A search was made for the biaxial strain in the (0001) plane that brought the density of AlIn7Sb5P3 (P3m1) to 5.193 g/cm³, within 0.009 g/cm³, using calculations with PBEsol in VASP. No settings other than 0, +0.8, +1.6 and +2.4 % could be used for the runs.

The first run, at 0 %, gave 5.248 g/cm³. The current value was too high, and because stretching a crystal usually lowers its density, the search turned to the side this implied. At +1.6 % the result was 5.129 g/cm³.

A linear estimate from the last two runs placed the target near +0.74 %. The run was made at the closest available setting, +0.8 %, and gave 5.188 g/cm³. This met the target of 5.193 g/cm³ within the tolerance, and no further runs were made.

The table below lists each of these runs in the order in which it was performed.

```
strain (%)  density (g/cm³)
0                     5.248
1.6                   5.129
0.8                   5.188
```